**Setting the biaxial strain in the (0001) plane to hit a target volume per atom for TaMoTe2Se2 (P3m1)**

I looked for the biaxial strain in the (0001) plane at which TaMoTe2Se2 (P3m1) has a volume per atom of 23.7 Å³, within 0.1 Å³. The runs used rev-vdW-DF2 in VASP. The calculations can only be done at -1.2, 0, +1.2 and +2.4 %, so those are the values to pick from.

I started at +1.2 %. That gave 24.2 Å³. The value so far is too high. We know that stretching a crystal usually gives it more volume. So I tried 0 % next. It gives 23.7 Å³. This lies within the tolerance of the target. The search took two runs.